### Rb2CaHfSe4 (C2/m): adjusting strain along [100] under uniaxial stress to reach a wanted mean nearest-neighbour distance

The aim here is a mean nearest-neighbour distance of 2.8870 Å for Rb2CaHfSe4 (C2/m), accurate to 0.0006 Å, and the setting to vary is the strain along [100] under uniaxial stress. All runs use PBEsol in GPAW 26.7.0. We should keep in mind that runs can only be made at the following settings: 0, +1.2, +2.4 and +3.6 %.

We begin at 0 % and obtain 2.8753 Å.

The value so far is too low. Since stretching a crystal usually moves its atoms apart, the next setting should lie on the side this indicates, and so we take +1.2 %, which gives 2.8794 Å.

A linear estimate from the last two runs puts the target at roughly +3.4 %. The nearest setting is +3.6 %, which gives 2.8868 Å.

That lies within the tolerance of the target, so the search ends here.